### Search over strain along [100] under uniaxial stress for a target volume per atom of ZrSnPb2O6 (Pmm2)

I wanted to find the strain along [100] under uniaxial stress at which the volume per atom of ZrSnPb2O6 (Pmm2) reaches 14.772 Å³, within 0.009 Å³, using PBE calculations in CP2K 2026.2. I can only run calculations at the following settings: -1.5, -0.75, 0, +0.75 and +1.5 %.

Starting point: +0.75 %, result 14.862 Å³. At this point the result is too high. I know that stretching a crystal usually gives it more volume, so the next setting to try is 0 %. It gave 14.811 Å³. From a straight line through the last two runs I expected the target near -0.57 %. The run at -0.75 %, the nearest setting, gave 14.766 Å³. The result lies within the tolerance of the target, so no further runs are needed.